**Which biaxial strain in the (0001) plane brings the volume per atom of GaS (P6_3/mmc) to its target value**

The question for this part of the work was at what biaxial strain in the (0001) plane the volume per atom of GaS (P6_3/mmc) comes to 21.018 Å³, within 0.040 Å³. We answered it with PBE+D3(BJ) calculations in GPAW. The set of settings we were able to run comprises -2.25, -1.5, -0.75 and 0 % and nothing else.

The first run, at 0 %, gave 21.757 Å³. Since stretching a crystal usually gives it more volume, and the value found so far was too high, the search shifted to −1.5 %, where the result was 21.277 Å³. A linear estimate from the latest two points places the target at roughly −2.31 %, and the run at the nearest setting, −2.25 %, returned 21.033 Å³. Since this is within the tolerance, the search was complete.